The search concerns 11 crystals of space group Fm-3m, of which one with a maximum zone-centre phonon frequency without LO shift of 720.0 cm⁻¹ (within 9.0 cm⁻¹) is wanted. Each maximum zone-centre phonon frequency without LO shift is calculated separately with MACE-MPA-0 in MACE. Known values of the mean atomic mass are given for all candidates in the following table.

\begin{tabular}{lr}
\hline
candidate & mean atomic mass (u) \\
\hline
Ca2AgOsO6 & 47.4 \\
TiSiPb2O6 & 58.6 \\
ZrTiSn2O6 & 47.3 \\
Ba2SnPbO6 & 69.7 \\
K2TaVO6 & 40.6 \\
ZrTiGe2O6 & 38.0 \\
Ti3Al & 42.6 \\
K2ZrRuO6 & 36.6 \\
ZrTiPb2O6 & 64.9 \\
Ca2ZrSnO6 & 38.6 \\
La2CrNiO6 & 48.5 \\
\hline
\end{tabular}

Among crystals of space group Fm-3m, a lower maximum zone-centre phonon frequency without LO shift is mostly seen where the mean atomic mass is higher, according to earlier results. This guides the selection.

The search starts with ZrTiGe2O6, giving 836.7 cm⁻¹. As the value is too high, ZrTiSn2O6 is calculated next, its mean atomic mass being higher at 47.3 u. The result is 789.8 cm⁻¹. With a straight line through the last two results, the target is placed at a mean atomic mass of about 61.1 u. Of the candidates left, TiSiPb2O6 is nearest, at 58.6 u, and the result is 726.2 cm⁻¹. The target value of 720.0 cm⁻¹ is reached with this crystal, after three runs in total.